A crystal with a maximum atomic spin moment of 3.0 μB, to within 0.1 μB, is to be found among 13 films with (110) faces. Each candidate is calculated in turn with PBE in SIESTA. Values of the density of states near the Fermi level from earlier calculations are given below for all candidates.

```
candidate      crystal structure                     film  DOS within 0.2 eV of the Fermi level (states/eV per atom)
CrAu4(110)                  I4/m                    4.6 Å                                                       0.46
Co(110)                      fcc                    3.7 Å                                                       1.50
AlCoPtIr(110)                  –   8 Å, Pt at the surface                                                       1.21
Fe3Si(110)                 Fm-3m                    9.9 Å                                                       0.89
MnCo2Ni(110)                Pmm2                    4.1 Å                                                       1.22
MnAlInCu(110)               P4mm                    4.2 Å                                                       0.65
ZrMnInAu(110)               P4mm                    9.8 Å                                                       0.74
AlCo3Pt2(110)                  –  11 Å, Al at the surface                                                       1.48
CrCoIrPb(110)              F-43m                    4.5 Å                                                       1.35
FeNi(110)                 P4/mmm                    8.9 Å                                                       0.86
Co2PdPt(110)                Pmmm                    8.7 Å                                                       1.25
VAlCoCu(110)                P4mm                    5.9 Å                                                       0.91
Nb3V2(110)                     –   12 Å, V at the surface                                                       1.24
```

For films with (110) faces, earlier results indicate that the maximum atomic spin moment mostly falls as the density of states near the Fermi level rises. Candidates were therefore chosen on this basis.

The calculation for the first candidate, CrCoIrPb(110), yields 0.5 μB. With the result too low, ZrMnInAu(110) is taken next, as its density of states near the Fermi level of 0.74 states/eV per atom is lower. It gives 3.8 μB. A straight line through the last two results puts the target at a density of states near the Fermi level of about 0.89 states/eV per atom. Of the remaining candidates, Fe3Si(110) comes closest (0.89 states/eV per atom), and it gives 2.7 μB. The straight line through the two latest results indicates a density of states near the Fermi level of about 0.85 states/eV per atom. Among those left, FeNi(110), at 0.86 states/eV per atom, is nearest. It yields 3.0 μB. The target 3.0 μB is thereby met, so this crystal was taken as the one looked for.